A search for a target mean nearest-neighbour distance of BiSb3Te6 (single layer) by adjusting the biaxial strain in its plane

The aim is to find the biaxial strain in its plane at which the mean nearest-neighbour distance of BiSb3Te6 (single layer) reaches 3.052 Å, within 0.001 Å. Calculations with PBE in GPAW are used to answer this. At settings other than 0, +1, +2 and +3 %, no runs could be done.

The search begins at 0 %, and the result there is 3.038 Å.

Up to this point the value was too low. It is known that stretching a crystal usually moves its atoms apart, so the search moved to +1 % and obtained 3.046 Å.

A straight line through the last two runs reaches the target at about +1.8 %. The nearest available setting is +2 %, which gives 3.052 Å.

This is within the tolerance, so the search ended after three runs.

For reference, the runs above are listed in the table below in the order they were performed.

| strain (%) | mean nearest-neighbour distance (Å) |
|---|---|
| 0 | 3.038 |
| 1 | 3.046 |
| 2 | 3.052 |